**Finding the share of Se replaced by S at which ZrHfTe2Se2 (single layer) reaches a target film height**

The task is to bring the film height of ZrHfTe2Se2 (single layer) to 3.66 Å, within 0.01 Å, by changing the share of Se replaced by S. Each run is an r2SCAN calculation in the unnamed plane-wave code. We can only run the calculation at 0, 25, 50, 75 and 100 %. No other settings are available.

The first setting is 0 %. It gives 3.63 Å. The first run already sat at an end of the range and came out too low. So the search can only move in one direction. We try 25 % next. It gives 3.66 Å. It is within the tolerance. So two runs were enough to reach the target.